# Screening crystals of two elements by Debye temperature

We calculate the Debye temperature of 12 crystals of two elements one after another, with rVV10 in the unnamed code, until one lands within 10.00 K of 1883.20 K.

The volume per atom of each candidate is known from earlier calculations and appears below.

```
candidate  structure  volume per atom (Å³)
GeSe             R3m                24.662
PdS2            Pbca                19.784
GeS        rock salt                20.888
Nb2O5           C2/m                14.412
BN          wurtzite                 6.037
GeTe             R3m                29.358
VTe2            Pa-3                26.388
MoTe2           Pa-3                26.666
ZrSe2         Pca2_1                24.030
MnAu       CsCl type                16.846
MoSe2           Pa-3                21.450
ZrTe2           Pa-3                31.256
```

In crystals of two elements, a larger volume per atom usually comes with a lower Debye temperature, according to earlier results. The search relies on this. The first calculation treats VTe2 and yields 274.90 K. The value is too low. Next comes BN, with a smaller volume per atom of 6.037 Å³, and it gives 1880.38 K. This is the crystal sought. The search takes two runs in all.